**Crystals that contain lithium screened for a given maximum zone-centre phonon frequency without LO shift**

This search went through 11 crystals that contain lithium to find one with a maximum zone-centre phonon frequency without LO shift of 158 cm⁻¹, within 20 cm⁻¹, with the maximum zone-centre phonon frequency without LO shift obtained for each candidate in turn from SevenNet-l3i5 calculations in SevenNet.

Before the search began, we collected the volume per atom of each candidate from earlier calculations, as shown in the table.

| candidate | structure | volume per atom (Å³) |
|---|---|---|
| LiRePb2O6 | Fm-3m | 12.9 |
| Li6AsClO5 | F-43m | 11.9 |
| Li4Ti2SiSnO10 | P-4m2 | 11.4 |
| NaLiS | half-Heusler | 19.9 |
| LiBSe2 | P3m1 | 18.2 |
| Li3NbTe3S | R3m | 32.7 |
| Li2MgGeO4 | C2/m | 9.2 |
| NaLiSe2 | P3m1 | 23.0 |
| Li2Pd3SO8 | R-3m | 11.6 |
| Li2CdGeO4 | C2/m | 10.8 |
| Li2AgSbBr6 | Fm-3m | 34.8 |

For crystals that contain lithium, earlier results had shown that the volume per atom and the maximum zone-centre phonon frequency without LO shift mostly moved in opposite directions, with a larger volume per atom giving a lower maximum zone-centre phonon frequency without LO shift. We relied on this when choosing. We started with Li4Ti2SiSnO10, which gave 876 cm⁻¹. Since the value was too high, the next candidate had a larger volume per atom. This was Li2AgSbBr6, with a volume per atom of 34.8 Å³, and it gave 169 cm⁻¹. This was the crystal in question, found after two runs.